### Control of the biaxial strain in the (100) plane to set the volume per atom of KLaSi4 (Pmmm)

We determine the biaxial strain in the (100) plane at which the volume per atom of KLaSi4 (Pmmm) reaches 23.015 Å³ within 0.040 Å³, using MACE-MPA-0 calculations in MACE. Calculations are available only at the following settings: 0, +1, +2 and +3 %.

At 0 %, the initial calculation yields 22.547 Å³.

The result so far is too low. Given that stretching a crystal usually gives it more volume, +2 % is chosen next and yields 23.022 Å³. This lies within the tolerance, and the search ends.